Which of 16 crystals that contain lead has a minimum direct gap of 0.95 eV, within 0.10 eV? Minimum direct gap is calculated one candidate at a time with PBE in FLEUR MaX-R8.1. The input structures are PBEsol relaxed structures.

Known mean atomic mass of the candidates:

| candidate | mean atomic mass (u) |
|---|---|
| Pb2TeSe (P3m1) | 155.2 |
| Pb2ClF3 (R3m) | 84.5 |
| ZnSnPbCl6 (P312) | 67.1 |
| YNbPb2O6 (Fm-3m) | 69.2 |
| Pb2TeSe (R-3m) | 155.2 |
| Al2PbTe4 (I422) | 110.2 |
| Na2SnPbI6 (P4/mmm) | 113.3 |
| CdPbS2 (Pmn2_1) | 95.9 |
| CsPbF3 (R3c) | 79.4 |
| ScTaPb2O6 (Fm-3m) | 73.6 |
| HfPbO3 (P4mm) | 86.7 |
| CdSnPbCl6 (P312) | 72.3 |
| Pb2TeS (R3m) | 143.5 |
| HgPb3Te4 (R3m) | 166.6 |
| Sr2TiPbO6 (Fm-3m) | 52.6 |
| SiPbC2 (P-4m2) | 64.8 |

For crystals that contain lead, earlier results link a higher mean atomic mass mostly to a smaller minimum direct gap, which guides the next choice. The first candidate, CdPbS2, gives 1.52 eV. The result is too high, so Al2PbTe4 follows, its mean atomic mass higher at 110.2 u. Result 0.98 eV. That meets the target. The search ends with this crystal after two runs.